Gd3AlC (Pm-3m): biaxial strain in the (001) plane needed for a given volume per atom

For Gd3AlC (Pm-3m), the question is which biaxial strain in the (001) plane gives a volume per atom of 24.38 Å³ within 0.02 Å³. Each run is a CHGNet 0.3.0 calculation in the chgnet package. The entries for this crystal cover -0.5, 0, +0.5 and +1 % and no other settings.

The search begins at 0 % with a result of 24.25 Å³. The value so far is too low. Since stretching a crystal usually gives it more volume, the next run uses +0.5 %, which gives 24.37 Å³. This is within the tolerance of the target, and the search ends after two runs.